# Searching crystals of space group F-43m for a chosen Fermi velocity

Target: a Fermi velocity of 2.057 ×10⁵ m/s, within 0.300 ×10⁵ m/s. The candidates are 10 crystals of space group F-43m. We run PBE calculations in VASP 6.6.1, one crystal after another.

Earlier calculations cover the mean nearest-neighbour distance of each candidate. The values are collected in this table.

\begin{tabular}{lr}
\hline
candidate & mean nearest-neighbour distance (Å) \\
\hline
AlCoAgIr & 2.645 \\
AgAu2Sn & 2.949 \\
CaLiAlCu & 2.903 \\
YZnAlPd & 2.875 \\
VFeCoGe & 2.490 \\
TaAlAgRu & 2.749 \\
TiCoNiMo & 2.566 \\
YMgInAu & 3.077 \\
Li2PtSb & 2.752 \\
InAu2Sn & 3.069 \\
\hline
\end{tabular}

We pick candidates using earlier results for crystals of space group F-43m. In that group, mean nearest-neighbour distances and Fermi velocities mostly rise together.

The search begins with AlCoAgIr, which gives 2.638 ×10⁵ m/s.

This is too high. So we pick a crystal with a smaller mean nearest-neighbour distance: TiCoNiMo, at 2.566 Å. It gives 1.966 ×10⁵ m/s.

The result is close enough to the target. So this crystal is the one we wanted.